The task is to find the pressure at which NbMoO5 (Amm2) has a mean nearest-neighbour distance of 1.893 Å, within 0.001 Å. I use PBE calculations in the unnamed code for it. I can run the calculations at 0, 2, 4, 6 and 8 GPa and at no other settings.

At 2 GPa, the first run comes out at 1.901 Å. So far the value comes out too high. I choose 6 GPa next because pressure usually brings the atoms closer together, and it gives 1.893 Å. That result is close enough to 1.893 Å, and the search ends after two runs.